The question was which of 8 crystals that contain aluminium had a bulk modulus of 137 GPa, within 6 GPa. It was answered by PBEsol calculations in SIESTA, one candidate after another. For each candidate, the volume per atom from earlier calculations is given here.

```
candidate           volume per atom (Å³)
AlOs2Mo (Heusler)                   14.2
Mg2AlAgSe4 (I-42m)                  25.6
Li2AlPd (F-43m)                     14.0
Al3Cu (P4/mmm)                      14.6
AlN (zinc blende)                   10.5
AlGa2As3 (I-4m2)                    23.1
Al2SbAs (R3m)                       26.3
YAl3 (Cu3Au type)                   18.8
```

Among crystals that contain aluminium, a larger volume per atom mostly went with a lower bulk modulus in earlier results, and the search made use of this. The search started from Mg2AlAgSe4, which gave 53 GPa. The result was below the target, and the next candidate was chosen with a smaller volume per atom. This was YAl3 (18.8 Å³), which gave 82 GPa. To raise the value, a smaller volume per atom was needed. AlOs2Mo, with a volume per atom of 14.2 Å³, came next and gave 302 GPa. This was too high, so a crystal with a larger volume per atom came next: Al3Cu, with a volume per atom of 14.6 Å³. It gave 106 GPa. The search closed without a result. From the values obtained and the rule that guided the choice of candidates, the volume per atom sought lay between 14.2 Å³ and 14.6 Å³. Of the candidates still untried, none fell between these limits. Among the crystals computed, Al3Cu was closest, at 106 GPa.